## The biaxial strain in the (001) plane that gives CsBrF (I4/mmm) a chosen mean nearest-neighbour distance

At what biaxial strain in the (001) plane does the mean nearest-neighbour distance of CsBrF (I4/mmm) come to 2.593 Å, within a tolerance of 0.001 Å? Calculations with PBE in SIESTA are used to find out. Calculations for this entry are available only at -1.5, -0.75, 0, +0.75 and +1.5 %.

Starting at 0 %, the calculation gives 2.599 Å. The value lies above the target. With only one point it is unclear in which direction to move, so the next run is at +1.5 %. It gives 2.583 Å. A linear estimate from the last two results puts the target near +0.56 %, so the next run is at +0.75 %, the closest setting available, and gives 2.593 Å. With this the result falls inside the tolerance, so no further runs are needed.